ZrO2 (P4_2/nmc): setting the minimum direct gap by biaxial strain in the (001) plane

At what biaxial strain in the (001) plane does the minimum direct gap of ZrO2 (P4_2/nmc) reach 3.868 eV, within 0.040 eV? Calculations with PBEsol in FLEUR answer this. We may pick from 0, +1.2, +2.4 and +3.6 %. No other setting can be run.

The search begins at +3.6 %, with a result of 3.353 eV. Because the first run sat at the end of the range and came out too low, only one side can be searched. +2.4 % is tried next. It yields 3.596 eV. By a straight line through the last two points, the target lies at about +1.1 %. The run at +1.2 %, the nearest setting, gives 3.856 eV. This is within the tolerance. The search ends.